The aim is to find which of 9 sheets that contain tin has a work function of 5.58 eV, within 0.03 eV. The work function is calculated for one candidate at a time with PBEsol in SIESTA 5.4.2. The mean nearest-neighbour distance of each candidate is known from earlier calculations and is listed below.

```
candidate      mean nearest-neighbour distance (Å)
TaSnSe4                                      2.619
SnTeS                                        2.733
GeSnTe4                                      2.868
HfSnSe2S2                                    2.594
VSnSe4                                       2.550
HfSnSe3S                                     2.639
NbSnSe4                                      2.627
MoSnS4                                       2.449
Hf2Sn2Te4Se3S                                2.704
```

The candidates are sheets that contain tin. For such sheets that contain tin, earlier results link a larger mean nearest-neighbour distance with a smaller work function in most cases. The choice relies on this link.

Starting with MoSnS4, the result is 5.96 eV.

The value exceeds the target, so the search moves to a larger mean nearest-neighbour distance. VSnSe4, at 2.550 Å, gives 5.56 eV.

This crystal is the one that was looked for, and the search ends here.